**Which thickness of a film with (101) faces brings the mean nearest-neighbour distance of TiAl (P4/mmm) to its target value**

Our aim was to locate the thickness of a film with (101) faces at which TiAl (P4/mmm) has a mean nearest-neighbour distance of 2.716 Å, allowing a deviation of 0.002 Å, and we did this through a series of PBEsol calculations in VASP 6.6.1. The calculations could only be carried out at 4.6, 6.9, 9.2 and 11.5 Å, so the answer has to be read from these settings.

We began at 11.5 Å and obtained 2.750 Å. After the first run, made at an extreme of the range, came out too high, the direction of the search was fixed, and the following run at 9.2 Å produced 2.746 Å. Because the last step was too short, we took the next one further in the same direction, to 4.6 Å, and obtained 2.716 Å. This lies within the tolerance, so the search ended here after three runs.